For Zn3CdHgTe5 (Cm), the task is to tune the strain along [001] under uniaxial stress until the volume per atom is 32.44 Å³, within 0.01 Å³. Each setting is calculated with PET-OMat-S in UPET 0.3.1. The setup allows runs at 0, +1, +2 and +3 % only, and nothing in between.

A first run at 0 % yields 32.18 Å³. Our current value was too low. Physics helps here: stretching a crystal usually gives it more volume. That fixes the side of the next setting, +2 %, and the run there gave 32.35 Å³.

A straight line through the last two runs reaches the target at about +3.1 %. The nearest setting available is +3 %, and it gives 32.44 Å³. That result falls inside the tolerance, and the search ends after three runs.